**Searching crystals of space group R-3c that contain oxygen for a target band gap**

Which of 12 crystals of space group R-3c that contain oxygen has a band gap of 2.26 eV, within 0.20 eV? This is found by calculations with r2SCAN in GPAW, one candidate at a time. A separate method, PBE, was used earlier to relax the structures.

The table below gives the known mean atomic mass of every candidate.

```
candidate  mean atomic mass (u)
LiBiO3                    52.78
CuOsO3                    60.35
GaBO3                     25.71
LiOsO3                    49.03
In2O3                     55.53
LuAlO3                    49.99
NaSr3BiO6                 53.71
CuIrO3                    60.75
YScO3                     36.37
Al2O3                     20.39
AlInO3                    37.96
Ga2O3                     37.49
```

Earlier results for crystals of space group R-3c that contain oxygen show that those with a higher mean atomic mass mostly have a smaller band gap. This is used to guide the choice. For In2O3, taken first, a band gap of 1.53 eV is found. This is too low. So a crystal with a lower mean atomic mass is taken next: LuAlO3, with 49.99 u. It gives 5.89 eV. A linear estimate points to a mean atomic mass of about 54.60 u. Among the remaining crystals, NaSr3BiO6 is closest (53.71 u). For it, 2.29 eV is found. This crystal meets the requirement. The search is finished after three runs.